Target net spin moment per atom among films that contain tin

The aim is to find, among 10 films that contain tin, a crystal whose net spin moment per atom is 1.216 μB within 0.050 μB. Each candidate is calculated in turn with r2SCAN in the unnamed plane-wave code. Structure relaxation had been done separately with PBEsol.

For each candidate, the density of states near the Fermi level has been calculated before. These values are summarised in the table that follows.

| candidate | crystal structure | film | DOS within 0.2 eV of the Fermi level (states/eV per atom) |
|---|---|---|---|
| CoRu2Sn(110) | Heusler | 4.3 Å | 0.92 |
| FeSn(10-10) | P6/mmm | 16.5 Å | 0.61 |
| ScVSn2(100) | Pmn2_1 | 4.2 Å | 0.71 |
| Co3Ru3Si3Ge2Sn(100) | – | 14 Å, Sn at the surface | 0.42 |
| GaFe6Sn(0001) | – | 8 Å, Ga at the surface | 0.77 |
| Mn3Sn(0001) | P6_3/mmc | 4.2 Å | 0.84 |
| Ti3Mn3Sn2(0001) | – | 8 Å, Ti at the surface | 0.80 |
| Fe6GeSn(0001) | – | 8 Å, Ge at the surface | 0.86 |
| MnAlCoSn(110) | – | 8 Å, Sn at the surface | 0.49 |
| MnNi2Sn(110) | Heusler | 6.3 Å | 0.48 |

Earlier results are available for films that contain tin. They show that the net spin moment per atom mostly rises with the density of states near the Fermi level, so a higher density of states near the Fermi level points to a larger net spin moment per atom. This guides the selection.

Starting with MnAlCoSn(110), the result is 0.728 μB. This result is too low, so the next candidate should have a higher density of states near the Fermi level. It is FeSn(10-10), with a density of states near the Fermi level of 0.61 states/eV per atom, and gives 1.150 μB. The result is below the target. A higher density of states near the Fermi level is chosen next: ScVSn2(100), with 0.71 states/eV per atom, which gives 0.764 μB. Contrary to the expected trend, ScVSn2(100) lies further from the target. The density of states near the Fermi level alone does not decide the outcome. Since the value is too low, Ti3Mn3Sn2(0001) is taken next for its higher density of states near the Fermi level of 0.80 states/eV per atom. The result is 0.795 μB. Since the value is too low, CoRu2Sn(110) is taken next for its higher density of states near the Fermi level of 0.92 states/eV per atom. The result is 1.217 μB. This value is within the tolerance. The search ends with this crystal, after five runs.